The question addressed here is at which strain along [001] under uniaxial stress the uniaxial stress of RuGe (CsCl type) reaches 8.09 GPa, within 0.90 GPa. It is answered by LDA calculations in GPAW. The set of settings at which runs are possible is limited to -2.4, -1.2, +1.2 and +2.4 %.

The initial run is made at -2.4 % and yields -10.09 GPa.

The current value is too low. It is known that more stretching needs more tensile stress. The search therefore moves to +1.2 %, which yields 4.48 GPa.

From a linear estimate based on the last two runs, the target lies at about +2.1 %. The next run is therefore made at +2.4 %, the nearest available setting, and gives 8.71 GPa.

This value meets the target of 8.09 GPa within the tolerance, and no further run is needed.